Which of 10 crystals that contain gallium has an effective electron mass of 0.05 mₑ, within 0.01 mₑ? We calculated the effective electron mass one candidate at a time with revPBE in VASP. Before the calculations, the structures were relaxed with a different method, PBEsol. Earlier calculations give the band gap of each candidate, listed below.

| candidate | band gap (eV) |
|---|---|
| AlGaInAs3 (Pc) | 0.6 |
| GaInO3 (Cm) | 1.3 |
| Ga2O3 (R-3c) | 2.8 |
| AlGa2InO6 (R3) | 2.8 |
| AlGaInAs3 (Pm) | 0.5 |
| Sc2GaIn2N5 (R3m) | 1.1 |
| Ga7As3P4 (R3) | 1.4 |
| Sc2GaInO6 (R3) | 3.5 |
| Ga2SiGeO7 (Cm) | 3.2 |
| AlGaInB5N8 (Pm) | 2.6 |

Earlier results for crystals that contain gallium show that those with a larger band gap mostly have a larger effective electron mass, which guides the choice among these candidates.

A first calculation for Sc2GaIn2N5 yields an effective electron mass of 0.38 mₑ. The result exceeds the target, so the next choice was AlGaInAs3 (Pm), with its smaller band gap of 0.5 eV. It gives 0.04 mₑ. With this the target of 0.05 mₑ is met within the tolerance, and this crystal is the answer.